The aim is to find the strain along [1-100] under uniaxial stress at which the volume per atom of SiC (R3m) reaches 10.37 Å³, within 0.01 Å³. Calculations with PET-OMat-S in UPET are used to answer this. At settings other than -2.4, -1.6, -0.8 and 0 %, no runs could be done.

At 0 %, the first calculation gives 10.49 Å³.

Up to this point the value was too high. It is known that stretching a crystal usually gives it more volume, so the search moved to −1.6 % and obtained 10.37 Å³. The result lies close enough to 10.37 Å³ to count as a match, and the search stopped here.